The question considered here is which strain along [0001] under uniaxial stress brings the volume per atom of HfTa3C2N2 (P3m1) to 11.619 Å³, to within 0.008 Å³. It is answered by calculations in VASP with PBE. Runs were possible at -2.4, -1.6, -0.8 and 0 % only, and the discussion below is confined to these settings.

Beginning at 0 %, the first run returns 11.707 Å³. At −0.8 %, the calculation gives 11.672 Å³. This setting was selected because the preceding value was too high and because stretching a crystal usually gives it more volume. The previous step brought the value closer to the target without reaching it. Continuing in the same direction, a run at −1.6 % yields 11.633 Å³. Although the change went the right way, it fell short of the target, so the setting is advanced to −2.4 %. The result there is 11.594 Å³. The results for the adjacent settings −2.4 % and −1.6 % bracket the target of 11.619 Å³, and no setting lies between them. Since neither result is within the tolerance, the search concludes without success. The best available setting is −1.6 %, which gives 11.633 Å³, while linear interpolation places the target at about −1.89 %.